**Finding a crystal with a chosen effective hole mass among crystals of four elements**

In this example we had 11 crystals of four elements and wanted to find one with an effective hole mass of 0.190 mₑ, within 0.040 mₑ. We calculated the effective hole mass with r2SCAN in the unnamed code, one candidate at a time. Earlier calculations had given us the minimum direct gap for each candidate. The table below lists them.

| candidate | minimum direct gap (eV) |
|---|---|
| Mg2Zn3TeSe4 (R3m) | 1.126 |
| MgAlGaSe4 (I-4) | 2.933 |
| BaCdSO (Cmcm) | 2.207 |
| Bi4TeSO4 (Cmmm) | 1.472 |
| ScTaPb2O6 (I4/m) | 2.907 |
| Y2CuPSe2 (I-4m2) | 1.392 |
| MgZnHgTe3 (P3m1) | 0.760 |
| LaLuAl2O6 (P-3m1) | 4.365 |
| LaHfNO2 (Imma) | 2.660 |
| Al3GaIn2P6 (P-4m2) | 1.964 |
| Ga4SbAsP2 (I-42m) | 0.991 |

From earlier results we knew that, for crystals of four elements, the effective hole mass mostly rose with the minimum direct gap. So when we needed a larger effective hole mass, we looked at candidates with a larger minimum direct gap.

The first candidate was MgAlGaSe4, and its effective hole mass came out as 0.659 mₑ. The last value was too high, so we looked for a smaller minimum direct gap. With 1.964 eV, Al3GaIn2P6 fit, and it gave 0.290 mₑ. The last two results defined a straight line, which met the target at a minimum direct gap of about 1.701 eV. We chose Bi4TeSO4 (1.472 eV) as the closest match and obtained 0.483 mₑ. The calculation for Bi4TeSO4 moved away from the target. This went against the rule of thumb, so the minimum direct gap did not tell the whole story. The search continued. Since the value was too high, the next candidate needed a smaller minimum direct gap. We took Ga4SbAsP2 (0.991 eV), which gave 0.156 mₑ. This was the crystal we had been looking for, so the search stopped here.